Target shear modulus within a set of crystals of space group Imm2 that contain tin

The aim is to find which of 12 crystals of space group Imm2 that contain tin has a shear modulus of 30.1 GPa, to within 2.0 GPa. The shear modulus is calculated for one candidate at a time with MACE-MPA-0 in MACE.

Earlier calculations give the following values of formation energy for the candidates.

```
candidate     formation energy (eV/atom)
Ge5Sn3C2                            0.46
Ge9Sn                               0.02
Ge3Sn4Pb3                           0.17
V4GeSnC4                            0.32
Zr3Sn3N8                           -0.57
Ge3Sn3N8                            0.10
Si5Sn                               0.07
Si2Ge3Sn                            0.06
BaTiSnPbO6                         -2.37
GeSnPb4C4                           1.09
Mg2Zn2SiSnO8                       -2.21
SiSn                                0.21
```

Earlier results for crystals of space group Imm2 that contain tin show that those with a higher formation energy mostly have a lower shear modulus, and this guides the choice of candidates.

Starting with Zr3Sn3N8 gives a shear modulus of 57.9 GPa. Since the result is above the target, Ge5Sn3C2 is chosen next for its higher formation energy of 0.46 eV/atom. Its result is 20.7 GPa. Linear estimate from the last two results: formation energy about 0.20 eV/atom. Closest remaining candidate: SiSn, at 0.21 eV/atom. Result: 18.2 GPa. The result for SiSn moved away from the target, against the rule of thumb, so the formation energy is evidently not the only factor. The search continues. With the value below the target, a candidate with a lower formation energy is needed, and Ge9Sn (0.02 eV/atom) gives 35.6 GPa. The result lies above the target. The next choice, Ge3Sn4Pb3, has a higher formation energy of 0.17 eV/atom and gives 8.9 GPa. The result lies below the target. The next choice, Si2Ge3Sn, has a lower formation energy of 0.06 eV/atom and gives 30.6 GPa. This is the crystal that was sought, and the search ends here.